### Search over pressure for a chosen volume per atom of NiSi (Pnma)

Goal: find the pressure that brings the volume per atom of NiSi (Pnma) to 11.22 Å³, give or take 0.05 Å³. Method: PBEsol, code: the unnamed code. Only 0, 5, 10, 15 and 20 GPa are available as settings for a run.

Our first setting is 20 GPa. It gives 10.78 Å³.
The value so far is too low. Since pressure lowers the volume per atom, the next setting to try is 15 GPa, which gives 10.99 Å³.
Drawing a straight line through the last two points puts the target near 9.5 GPa. So we go to 10 GPa, which gives 11.23 Å³.
That is close enough to 11.22 Å³ to count, so the search ends after three runs.

The runs described above are listed below in the order in which they were made.

| pressure (GPa) | volume per atom (Å³) |
|---|---|
| 20 | 10.78 |
| 15 | 10.99 |
| 10 | 11.23 |